### Finding the share of Sb replaced by As at which AlGaIn2Sb4 (Pmm2) reaches a target density

The aim of this numerical experiment is to find the share of Sb replaced by As at which the density of AlGaIn2Sb4 (Pmm2) reaches 5.225 g/cm³, within 0.010 g/cm³, using PBE+D3(BJ) calculations in SIESTA 5.4.2. Within the present set of calculations, the setting can take only the values 0, 25, 62.5, 87.5 and 100 %, and values in between are not accessible.

Starting at 87.5 %, we obtain 5.050 g/cm³.

This value is too low, and since a single run does not show which way to go, a second run is made at 25 %. It gives 5.197 g/cm³.

The last step went in the right direction but not far enough, so we continue further to 0 %, which gives 5.230 g/cm³.

This lies within the tolerance around the target of 5.225 g/cm³, so the search ends here after three runs.

If the runs are interpolated, the setting at which the value is exactly 5.225 g/cm³ comes to about 3.8 %.